Finding the biaxial strain in the (001) plane that gives SiC (zinc blende) the wanted band gap

The target is a band gap of 0.99 eV for SiC (zinc blende), within 0.01 eV, and the setting to be found is the biaxial strain in the (001) plane. All runs use PBEsol+D3 in SIESTA. Runs are possible at 0, +0.5, +1 and +1.5 % and at no other setting.

The first run, at 0 %, gives 1.23 eV.

The starting setting sat at the edge of what is available, and the value it produced is too high. That leaves only settings on one side. Running +1 % next gives 1.07 eV.

A straight line through the last two runs reaches the target at about +1.50 %. The nearest available setting is +1.5 %, which gives 0.99 eV.

That result is close enough to 0.99 eV, and the search stops.